Task: find which of 11 crystals that contain gallium has a band gap of 4.950 eV, within 0.100 eV. Band gap is calculated one candidate at a time with revTPSS in VASP 6.6.1. All structures had been relaxed with PBEsol before these calculations. The candidates, with their known mean atomic mass:

| candidate | structure | mean atomic mass (u) |
|---|---|---|
| GaInSe3 | C2/m | 84.3 |
| LiGa2Pd | Heusler | 63.2 |
| Ga3AlN4 | R-3m | 36.5 |
| AlGaIn4As6 | P3m1 | 83.8 |
| LiGaSe2 | P-3m1 | 58.7 |
| LuGaIn2 | P4/mmm | 118.6 |
| ScAlGa2N4 | P-42m | 33.4 |
| AlGaIn2Sb4 | Pmm2 | 101.7 |
| Al3GaO6 | R-3 | 24.7 |
| Ga2AsN | Cm | 57.1 |
| AlGaIn2O6 | R3 | 42.2 |

The choice is guided by earlier results for crystals that contain gallium: where the mean atomic mass is higher, the band gap is mostly smaller.

1. The search starts with GaInSe3: band gap is 0.000 eV.
2. The result is below target. Next is Al3GaO6, with a lower mean atomic mass of 24.7 u, giving 4.944 eV.

The target is met within the tolerance, and this crystal ends the search.